FeNi3 (Cu3Au type) and share of Ni replaced by Pt: a step-by-step search for a wanted lattice parameter a

In this example we want to find the share of Ni replaced by Pt at which the lattice parameter a of FeNi3 (Cu3Au type) comes to 3.62 Å, within 0.02 Å. We answer this with calculations using PBEsol in VASP 6.6.1. Only 0, 33.3, 83.3 and 100 % are available as settings for the runs, and any answer must be chosen from among them.

At 83.3 %, the starting point of the search, the result is 3.81 Å.

That lies above the target, and one run alone cannot tell us the direction. A second run at 33.3 % gives 3.63 Å. The result lies within the tolerance, which means the search is finished. Reaching 3.62 Å took two runs.